The question for BeO (P4_2/mnm) is at which biaxial strain in the (001) plane its minimum direct gap reaches 9.918 eV, within 0.010 eV. We answer it with PBE0@PBE calculations in GPAW. The atomic positions and cell shapes had already been relaxed with PBEsol before the present calculations. Runs exist for -1, -0.5, 0, +0.5 and +1 % and for no other settings, so the question has to be answered on this grid.

A first calculation at 0 % yields 9.821 eV. The result is too low, but from one point we cannot yet see the direction. A second run at +1 % gives 9.682 eV. A linear estimate based on the last two runs places the target at roughly −0.70 %. At −0.5 %, the closest setting we can use, the result is 9.889 eV. We continue in the same direction to −1 %, since the last step did not go far enough, and obtain 9.937 eV. The settings −1 % and −0.5 % are neighbours in the available range, and the target of 9.918 eV lies between their results, yet neither result falls within the tolerance. The closer of the two is −1 %, with 9.937 eV. A straight line between the two results reaches the target at about −0.80 %.

The table below lists every run described above, in the order in which it was made.

| strain (%) | minimum direct gap (eV) |
|---|---|
| 0 | 9.821 |
| 1 | 9.682 |
| −0.5 | 9.889 |
| −1 | 9.937 |